We look among 14 crystals of space group I-4m2 for one with a minimum direct gap of 3.1 eV, within 0.1 eV. The minimum direct gap is calculated for one candidate at a time, with PBEsol in the unnamed plane-wave code.

Known values of formation energy from earlier calculations:

| candidate | formation energy (eV/atom) |
|---|---|
| Zn3Te2Se | -0.47 |
| LaTaSi2O8 | -2.91 |
| Ga3In2P5 | -0.31 |
| YSc2Ga2N5 | -1.15 |
| Al2CuAsS2 | -0.67 |
| YTaSi2O8 | -3.04 |
| YSc2InN4 | -1.39 |
| Si4SnC5 | 0.00 |
| La3Si2N3O4 | -2.33 |
| Zn3Hg2SeS4 | -0.55 |
| AlGa4P5 | -0.44 |
| NbInO4 | -2.23 |
| MgZn4O5 | -1.70 |
| AlIn4As3P2 | -0.24 |

Earlier results for crystals of space group I-4m2 show that a higher formation energy mostly goes with a smaller minimum direct gap. This guides the choice.

First, Zn3Te2Se: the minimum direct gap is 1.0 eV. Below the target, the search moves to a lower formation energy and takes La3Si2N3O4 (-2.33 eV/atom). This gives 1.8 eV. Since the value is too low, we try YTaSi2O8. Its formation energy of -3.04 eV/atom is lower. The result is 3.7 eV. A linear estimate from the last two results points to a formation energy near -2.82 eV/atom. The closest remaining candidate is LaTaSi2O8 (-2.91 eV/atom). Its result is 3.2 eV. The result is close enough to 3.1 eV, so this is the crystal looked for.